# The minimum direct gap of films with (100) faces and a search for a target value

The task is to find, among 16 films with (100) faces, a crystal with a minimum direct gap of 3.19 eV. The tolerance is 0.10 eV. The calculations use PBEsol in GPAW, one candidate at a time. The mean nearest-neighbour distance of every candidate is known from earlier calculations. It is shown below.

| candidate | crystal structure | film | mean nearest-neighbour distance (Å) |
|---|---|---|---|
| SnO2(100) | rutile | 9.5 Å | 2.03 |
| Ga5SbAs4(100) | Imm2 | 8.2 Å | 2.47 |
| SiO2(100) | C222_1 | 4.3 Å | 1.64 |
| Al2GaAs3(100) | I-4m2 | 8.0 Å | 2.44 |
| Sc2GeS4(100) | I-4m2 | 5.2 Å | 2.43 |
| HfGeO4(100) | Cmmm | 9.7 Å | 1.91 |
| In3SbP2(100) | I-4m2 | 8.6 Å | 2.58 |
| HfTiO4(100) | P2_1 | 9.7 Å | 1.95 |
| Cd5SeS4(100) | Imm2 | 4.2 Å | 2.45 |
| ZrTiO4(100) | Pmma | 3.9 Å | 1.89 |
| Cd3Br4F2(100) | I4/mmm | 4.0 Å | 2.37 |
| BaHfTe3(100) | Pnma | 12.0 Å | 2.91 |
| NbVBi2O8(100) | I-4m2 | 3.7 Å | 1.85 |
| VZn2BAs4(100) | I-4 | 5.3 Å | 2.24 |
| BPS4(100) | I-4 | 10.6 Å | 1.94 |
| TaBiTe4(100) | Pmn2_1 | 5.8 Å | 2.74 |

Earlier results for films with (100) faces show a pattern. Those with a larger mean nearest-neighbour distance mostly have a smaller minimum direct gap. This guides our choice among them.

1. The search begins with Cd5SeS4(100), which gives 2.02 eV.
2. Since the result is too low, the next candidate has a smaller mean nearest-neighbour distance. It is SnO2(100), whose mean nearest-neighbour distance is 2.03 Å. The calculation gives 1.65 eV.
3. With SnO2(100), the value moved the wrong way. The rule of thumb does not hold here. The mean nearest-neighbour distance alone does not decide the result. We continue. Since the result is too low, the next candidate has a smaller mean nearest-neighbour distance. It is SiO2(100), whose mean nearest-neighbour distance is 1.64 Å. The calculation gives 5.49 eV.
4. The last two results define a straight line. That line reaches the target at a mean nearest-neighbour distance of about 1.87 Å. Of the candidates left, ZrTiO4(100) is nearest (1.89 Å). It yields 3.19 eV.

This crystal meets the target within the tolerance. No further candidates are needed.